Which of 14 crystals of space group Pm-3m has a formation energy of -2.35 eV/atom, within 0.04 eV/atom? To answer this, candidates are calculated one after another with r2SCAN-L in VASP. The table below lists the volume per atom of every candidate, taken from earlier calculations.

```
candidate  volume per atom (Å³)
Mg3CuO4                    9.25
Zr3TaC4                   12.51
Cd8Cu3Pt                  21.05
TaV3C4                     9.68
Ti3TaC4                   10.45
Al4TeS3                   19.40
Al4Te3S                   23.14
TaNb3C4                   11.27
ZrV3C4                    10.09
Cd8CuPt3                  21.93
HfV3C4                     9.96
Hf3TaC4                   12.10
NbV3C4                     9.67
MgCu3O4                    9.32
```

Among crystals of space group Pm-3m, a larger volume per atom has mostly come with a higher formation energy in earlier results. The search used this to decide which candidate to try. Cd8CuPt3 is calculated first, with a result of -0.18 eV/atom. The value lies above the target. The next candidate, Mg3CuO4, has a smaller volume per atom of 9.25 Å³ and gives -2.35 eV/atom. This crystal meets the target within the tolerance, which ended the search after two runs.